Using PET-OMat-S+D3(BJ) in UPET 0.3.1, we searched for the pressure at which the lattice parameter a of SiO2 (rutile) equalled 4.180 Å within 0.002 Å. The available settings were 0, 2, 4 and 8 GPa, and no calculations were made between or beyond them.

Starting at 0 GPa, we found 4.205 Å. The result so far was too high. Since pressure usually shortens the lattice parameters, the next run used 2 GPa, which gave 4.192 Å. Drawing a straight line through the last two results, we estimated the target at about 3.8 GPa. We ran at 4 GPa, the nearest available setting, and obtained 4.181 Å. The value was within the tolerance of the target, which ended the search.